The target is a strain normal to the plane of 1.79 % for LiInIr4O8 (F-43m), to within 0.20 %. The setting varied is biaxial strain in the (001) plane, and each run uses PET-MAD-S 1.6 in UPET. Runs exist for -2, -1, +1 and +2 % only.

Starting at -2 % yields 2.42 %. Given that a crystal that is stretched in a plane usually gets thinner across it, and that the present result is too high, the search continues with +1 %. The value there is -1.25 %. The runs at -2 % and +1 % enclose the target. The next one, at -1 %, returns 1.22 %. No setting meets the target. Neighbouring settings -2 % and -1 % give results on either side of 1.79 %, both outside the tolerance. Of the two, -1 % comes closest with 1.22 %, and a linear interpolation places the target at about -1.5 %.